At which strain along [0001] under uniaxial stress does the density of CdHgAsBr (R3m) come to 6.21 g/cm³, within 0.01 g/cm³? Calculations with r2SCAN, performed in the unnamed plane-wave code, are used to answer this. Calculations are available only at the following settings: -3.6, -2.4, -1.2 and 0 %.

At 0 %, the initial run gives 6.12 g/cm³. At this stage the result is too low. It is known that stretching a crystal usually lowers its density. The search therefore moves to −1.2 %, where the value is 6.16 g/cm³. The linear estimate based on the last two runs is approximately −2.7 %. The closest setting that can be used is −2.4 %, and it yields 6.21 g/cm³. The result agrees with the target of 6.21 g/cm³ within the tolerance, so no further runs are needed.